Using MACE-MPA-0+D3(BJ) in MACE 0.3.16, we search for the pressure that gives ScInO3 (R3c) a lattice parameter c of 14.193 Å, within 0.020 Å. The choice is limited to 0, 3, 6, 9 and 12 GPa, because runs were possible only at these settings.

At 0 GPa, the first calculation gives 14.515 Å.

Up to this point the value was too high. It is known that pressure usually shortens the lattice parameters, so the search moved to 6 GPa and obtained 14.301 Å.

The last two runs give a linear estimate of about 9.0 GPa. The nearest setting to this is 9 GPa, where the result is 14.197 Å.

The result lies close enough to 14.193 Å to count as a match, and the search stopped here.